Matching a target band gap within a set of crystals of space group I-4 that contain oxygen

Among 11 crystals of space group I-4 that contain oxygen, we look for one with a band gap of 3.36 eV, within 0.09 eV, calculating the band gap with PBEsol in CP2K 2026.2 for one candidate at a time. Structural relaxation was carried out separately, with PBE, ahead of these calculations.

Below, the candidates are listed together with their known mean atomic mass.

```
candidate,mean atomic mass (u)
ZrNbSi2O8,30.69
ZrHfSi2O8,37.82
ZrSi2GeO8,29.00
ScTi2TaO8,37.47
ZrTiSi2O8,26.94
Hf2SiGeO8,48.81
LuTaSi2O8,45.01
ScZrTiTaO8,41.08
SrZrTiPbO6,52.99
ZrHfGe2O8,45.25
BaSrZrHfO6,59.07
```

Earlier results for crystals of space group I-4 that contain oxygen show that those with a higher mean atomic mass mostly have a larger band gap, and we use this to guide the choice among them.

The search starts with ScTi2TaO8, which gives 2.79 eV. To bring the result up, we pick a crystal with a higher mean atomic mass, namely LuTaSi2O8 (45.01 u), and obtain 3.32 eV. This is close enough to 3.36 eV to satisfy the tolerance, and we take this crystal as the result.